### Finding the biaxial strain in the (010) plane that gives Ta2O5 (Pmmn) a chosen mean nearest-neighbour distance

The mean nearest-neighbour distance of Ta2O5 (Pmmn) is to be brought to 1.908 Å, within 0.001 Å, by choosing the biaxial strain in the (010) plane. PBE calculations in VASP 6.6.1 are used. The possible settings are 0, +0.75, +1.5 and +2.25 %. Values between them were not calculated.

The first run is made at 0 %. The result is 1.923 Å.

A result that is too high at an extreme setting leaves settings on one side only. The search therefore continued with +0.75 %. This run gave 1.915 Å.

A straight line through the last two runs reaches the target at about +1.41 %. The nearest available setting is +1.5 %. It gives 1.910 Å.

The target is still further on. The next run is made at +2.25 %. It gives 1.908 Å.

The value is within the tolerance of the target, so the search stopped.